This search looks for the biaxial strain in the (0001) plane that gives LaN3O6 (R3m) a density of 3.580 g/cm³, within 0.010 g/cm³. All runs use PBEsol in the unnamed code. The available settings are -3.6, -2.4, -1.2 and 0 %, and no others can be run.

At −2.4 %, the first calculation gives 3.599 g/cm³.

The value so far is too high. Since stretching a crystal usually lowers its density, the next setting to try is −1.2 %, and it gives 3.546 g/cm³. So the target of 3.580 g/cm³ is bracketed by two neighbouring settings, −2.4 % and −1.2 %, without either being close enough. The closest result is 3.599 g/cm³, for −2.4 %. A linear estimate between the two puts the crossing at about −2.0 %.